I looked for one of 14 crystals of four elements with a mean nearest-neighbour distance of 1.9907 Å within 0.0300 Å, calculating the candidates one by one with PBEsol in VASP 6.6.1.

For guidance, the table below gives the known mean atomic mass of each candidate.

| candidate | structure | mean atomic mass (u) |
|---|---|---|
| LaTaSn2O6 | Fm-3m | 65 |
| Zn3CdSeS3 | Cm | 60 |
| MgZnSeS | P3m1 | 50 |
| Pb4TeSeS2 | Fmm2 | 137 |
| LaEuP2O8 | I-4m2 | 40 |
| NaLi3PbO4 | P-1 | 35 |
| K6BiSbO8 | P2 | 43 |
| La2NbZnO6 | P4/mmm | 53 |
| ScAlIn2N4 | P2/m | 45 |
| HfPbSO2 | P4/mmm | 90 |
| MgZnCd2O4 | P4/mmm | 47 |
| ZrTi2SnS8 | C2/m | 47 |
| Cu6Ag6Sn3Sb | Pmm2 | 94 |
| La8Se3S3N4 | Pm | 83 |

Among crystals of four elements, a higher mean atomic mass usually goes with a larger mean nearest-neighbour distance, at least in earlier results. That steered which candidates I picked. Zn3CdSeS3 was calculated first and gave a mean nearest-neighbour distance of 2.3641 Å. Being above the target, this pointed towards a lower mean atomic mass, so I took NaLi3PbO4 next, with a mean atomic mass of 35 u, and got 1.9917 Å. This crystal fits the target, so no further candidates needed checking.